Which of 11 crystals of the CsCl type has a maximum zone-centre phonon frequency without LO shift of 103.2 cm⁻¹, within 7.0 cm⁻¹? The maximum zone-centre phonon frequency without LO shift is calculated for one candidate at a time with PBE in VASP.

For each candidate, the volume per atom from earlier calculations is as follows.

| candidate | volume per atom (Å³) |
|---|---|
| RbBr | 36.97 |
| HfIn | 22.05 |
| CaCd | 28.58 |
| MnFe | 11.10 |
| TiCo | 13.24 |
| NbW | 16.98 |
| RbAu | 36.94 |
| RbCl | 32.00 |
| FePd | 14.18 |
| AlAg | 16.95 |
| RbI | 45.23 |

Earlier results for crystals of the CsCl type show that those with a larger volume per atom mostly have a lower maximum zone-centre phonon frequency without LO shift, which guides the choice of candidates. The first calculation, of AlAg, yields 171.0 cm⁻¹. Too high, so the search turns to a larger volume per atom, choosing CaCd (28.58 Å³), which gives 139.3 cm⁻¹. A straight line through the last two results puts the target at a volume per atom of about 41.82 Å³. Of those left, RbI comes nearest (45.23 Å³) and gives 51.8 cm⁻¹. The last two results, joined by a straight line, point to a volume per atom near 35.45 Å³. Among those left, RbAu at 36.94 Å³ is closest, and it gives 60.3 cm⁻¹. To raise the result, RbCl, with a smaller volume per atom of 32.00 Å³, is calculated next: 84.1 cm⁻¹. No untried candidate has a volume per atom between 28.58 Å³ and 32.00 Å³, the interval in which the sought crystal is expected to lie according to the results so far and the rule guiding the search. The search therefore closed with RbCl as the closest case, at 84.1 cm⁻¹.